At which biaxial strain in the (110) plane does the minimum direct gap of Rb2SnBr6 (Fm-3m) come to 1.00 eV? The tolerance is 0.01 eV. To answer this, I ran WC calculations in Quantum ESPRESSO 7.5. The crystal structures had been relaxed with PBEsol before these calculations. The calculations can only be done at -1.5, 0, +1.5 and +3 %.

A first run is made at 0 %. It gives 1.08 eV.

This is too high. One result is not enough to tell which way to change the setting. I therefore tried -1.5 %, which gives 1.00 eV.

This is within the tolerance. The search is complete.